# A screen of crystals of space group I4_1/amd for a given volume per atom

The question here is which of the 10 crystals of space group I4_1/amd comes to a volume per atom of 13.19 Å³, to within 0.50 Å³. Calculations are done one candidate at a time, with PBE in SIESTA 5.4.2. Known values of mean atomic mass for all candidates:

```
candidate  mean atomic mass (u)
ZrTiO4                    33.85
Si                        28.09
HfO2                      70.16
V2ZnO4                    33.04
HfSe2                    112.14
VInO4                     38.29
HfS2                      80.87
LiNiO2                    24.41
MgCr2O4                   27.47
HfSnO4                    60.20
```

Earlier work on crystals of space group I4_1/amd suggests that their mean atomic masses and volumes per atom mostly rise together, a higher mean atomic mass going with a larger volume per atom. That guided the selection here.

A first calculation for HfO2 returns 14.33 Å³. With the result too high, the next choice is HfSnO4, which has a lower mean atomic mass (60.20 u). The calculation gives 13.47 Å³. The search ends with this crystal, whose result is within the tolerance.